Target: a volume per atom of 13.1 Å³ (tolerance 0.2 Å³) for LiH2ClO (Cmcm), adjusted through the share of Li replaced by Na. Method: PBE, the unnamed code. The computed settings are restricted to 0, 25, 50, 75 and 100 %.

The first run, at 25 %, gives 12.4 Å³. Since the result falls short of the target and one run does not indicate the direction, a second calculation was made at 50 %. It yields 13.1 Å³. This meets the target within the tolerance, so the search terminates.